Candidates are taken from 9 crystals that contain germanium and calculated one by one with VASP at the PBEsol level, until one has a density within 0.2 g/cm³ of 5.2 g/cm³.

Mean atomic mass of the candidates, known in advance:

| candidate | structure | mean atomic mass (u) |
|---|---|---|
| Li4ZnGeO4 | C2/m | 23.0 |
| TiGeO4 | Pmmm | 30.7 |
| Ti3MoGe2 | P-3m1 | 64.1 |
| Si11GeN16 | P1 | 21.6 |
| Ge5Te3Se2 | R-3m | 90.4 |
| Pd6Si2Ge | P-62m | 85.3 |
| Ni2PdPtSi3Ge | Pm | 72.0 |
| Hf2Co4SiGe | P4/mmm | 86.7 |
| CdGeN2 | P3m1 | 53.3 |

Earlier results for crystals that contain germanium show that those with a higher mean atomic mass mostly have a higher density. This guides the choice of candidates.

Pd6Si2Ge is calculated first. Result: 10.0 g/cm³. The result exceeds the target. The next choice, TiGeO4, has a lower mean atomic mass of 30.7 u and gives 5.1 g/cm³. This crystal fits the search, which ends after two runs.